Using GFN1-xTB in tblite, I calculate the mean nearest-neighbour distance of one candidate at a time until one of 12 crystals of space group R3m reaches 2.49 Å, within 0.02 Å.

The following list shows the mean atomic mass of all candidates, which is available before the search begins.

| candidate | mean atomic mass (u) |
|---|---|
| Si9Sn | 37.15 |
| In4SbAs2P | 95.23 |
| AlGa3As2P2 | 55.99 |
| Al7BP8 | 27.97 |
| Al5Ga2Sb2As5 | 63.75 |
| Al2In5As5P2 | 76.04 |
| Si3Ge7 | 59.27 |
| Si8GeSn | 41.60 |
| AlB3N4 | 14.43 |
| AlIn6As3P4 | 76.04 |
| In5AsP3N | 75.60 |
| SiGe3PbC5 | 51.32 |

For crystals of space group R3m, earlier results suggest that the mean nearest-neighbour distance is mostly larger where the mean atomic mass is higher. I let this guide the search.

For Si9Sn, the first crystal I calculate, the result is 2.43 Å. To bring the value up, I go to a crystal with a higher mean atomic mass: Si8GeSn (41.60 u). It gives 2.43 Å. The value falls short of the target, so I move to SiGe3PbC5, whose mean atomic mass of 51.32 u is higher. The calculation gives 1.99 Å. I expected SiGe3PbC5 to come closer, but its result moved away from the target. The mean atomic mass is clearly not all that counts, so I continue. Since the value is too low, I choose a crystal with a higher mean atomic mass, namely In4SbAs2P at 95.23 u. Its result is 2.63 Å. Too high, so the next candidate should have a lower mean atomic mass. I pick Al2In5As5P2, with 76.04 u, which gives 2.52 Å. A linear estimate based on the last two results points to a mean atomic mass of about 70.81 u. With 75.60 u, In5AsP3N is the closest candidate left. It gives 2.47 Å. This crystal meets the requirement, so no further candidates need to be checked.